# Finding the biaxial strain in the (0001) plane that gives GePb3C2 (P3m1) the wanted density

At which biaxial strain in the (0001) plane does the density of GePb3C2 (P3m1) come to 8.87 g/cm³, within 0.01 g/cm³? Calculations with MACE-MPA-0 in MACE answer this. The settings that can be run are -0.75, 0, +0.75 and +1.5 %, and nothing in between.

The first run, at +0.75 %, gives 8.76 g/cm³. So far the result is too low, and it is known that stretching a crystal usually lowers its density. The search therefore continues with −0.75 % and obtains 8.87 g/cm³. The target of 8.87 g/cm³ is now met within the tolerance, and the search is complete.